# Tuning the formation energy of ThPt3 (P6_3/mmc) by share of Pt replaced by Al

Using MACE with MACE-MPA-0, we change the share of Pt replaced by Al for ThPt3 (P6_3/mmc) until its formation energy lies within 0.030 eV/atom of -0.614 eV/atom. Runs can be done only at 0, 33.3, 66.7, 83.3 and 100 %.

Starting point: 66.7 %, giving -0.830 eV/atom.
Too low. With a single point the direction is unknown, so we try 33.3 %, which gives -1.062 eV/atom.
From a straight line through the last two points, the target lies at about 98 %. At 100 %, the nearest available setting, the run gives -0.416 eV/atom.
A straight line through the last two results points to roughly 80 %. We take 83.3 %, the nearest setting available, and get -0.604 eV/atom.
The result is close enough to -0.614 eV/atom, and the search ends here.

For reference, the following table collects the runs described above in the order in which they were made.

| share replaced (%) | formation energy (eV/atom) |
|---|---|
| 66.7 | -0.830 |
| 33.3 | -1.062 |
| 100 | -0.416 |
| 83.3 | -0.604 |